This part records a search among 13 crystals that contain oxygen for a density of 6.46 g/cm³, within 0.10 g/cm³. Each candidate was calculated on its own with PBE in VASP 6.6.1. The mean atomic mass of each candidate was already known. I list it below.

```
candidate	mean atomic mass (u)
CdS2O2 (I4/mmm)	41.71
La2SnO4 (I4mm)	65.79
CoO (R-3m)	37.47
Mg5O (P-62m)	22.92
Sc2HfO2 (P-3m1)	60.08
MgNb2O4 (F-43m)	39.16
HfSi3O2 (Cmcm)	49.12
K2SmReO6 (Fm-3m)	51.08
HoO3 (P-3m1)	53.23
TaAl3O (R-3m)	55.58
Zn6O (P-3m1)	58.33
SmInO (P4/mmm)	93.73
LuHfO2 (I4/mcm)	96.36
```

Earlier results show that, among crystals that contain oxygen, a higher mean atomic mass mostly goes with a higher density. This guided which candidate I tried next. I started with Sc2HfO2, whose density came out as 7.04 g/cm³. The value lies above the target, so I went on to HoO3, whose mean atomic mass is lower (53.23 u). It gave 6.44 g/cm³. Since this result is within the tolerance, I stopped here. This is the crystal the search was for.